# Searching crystals that contain barium for a chosen formation energy

Which of 10 crystals that contain barium has a formation energy of -1.1942 eV/atom, within 0.0700 eV/atom? We calculated the formation energy one candidate at a time with PBE in the unnamed plane-wave code.

The table below lists the volume per atom of each candidate, as known from earlier calculations.

| candidate | volume per atom (Å³) |
|---|---|
| Ba3Hf2TaO9 (P4/mmm) | 14.6 |
| Ba3SrSn4O12 (P-42m) | 14.4 |
| BaNaCuO2 (C2/c) | 18.1 |
| BaZrTe3 (P6_3/mmc) | 34.9 |
| Ba6GaBiO2 (P4/mmm) | 32.8 |
| BaCaCl2F2 (Imma) | 21.5 |
| Ba4Cu2Se3O3 (Cm) | 24.3 |
| BaSrSnPbO6 (Pmm2) | 15.2 |
| BaCaSn2O6 (I-42m) | 13.8 |
| Ba3Sr3GaBiO2 (P-4m2) | 30.2 |

Among crystals that contain barium, a larger volume per atom has mostly gone with a higher formation energy in earlier results, and this guides which candidate to try.

The search began with Ba3SrSn4O12, with a result of -2.1660 eV/atom. As this falls short of the target, we moved to Ba4Cu2Se3O3, a crystal with a larger volume per atom (24.3 Å³), which gives -1.5745 eV/atom. A linear estimate from the last two results points to a volume per atom of about 30.7 Å³. Among those left, Ba3Sr3GaBiO2 (30.2 Å³) is closest, with a result of -1.3588 eV/atom. The last two results, taken on a straight line, call for a volume per atom near 34.7 Å³, and the best match remaining, BaZrTe3 with 34.9 Å³, gives -1.1840 eV/atom. This lies within the tolerance around the target of -1.1942 eV/atom, so this crystal is the one sought, found after four runs.